Among 11 crystals of space group P3m1, which one has an effective electron mass of 1.27 mₑ to within 0.04 mₑ? We calculate the effective electron mass with WC in SIESTA, taking one candidate at a time. We begin from the minimum direct gap of the candidates, taken from earlier calculations and given in the table that follows.

```
candidate   minimum direct gap (eV)
Ca3SiS                          0.8
Cd3HgSeS3                       0.5
MgZnCdSe3                       1.1
LuScO3                          3.9
Cd8Se3S5                        0.7
MgZnCdTe3                       1.1
ZnPb3Se4                        1.2
ZnPbSeS                         0.9
MgZnCdS3                        1.8
Be3Cd3Se5S                      0.9
LaLu2ScO6                       3.7
```

Earlier results for crystals of space group P3m1 show that those with a larger minimum direct gap mostly have a larger effective electron mass. We use this to guide the choice among the candidates.

1. Our first calculation is for ZnPb3Se4, and the result is 0.43 mₑ.
2. We are below the target, so a crystal with a larger minimum direct gap comes next. For LaLu2ScO6, with 3.7 eV, the value is 1.27 mₑ.

This is close enough to the target of 1.27 mₑ, so this is the crystal we set out to find.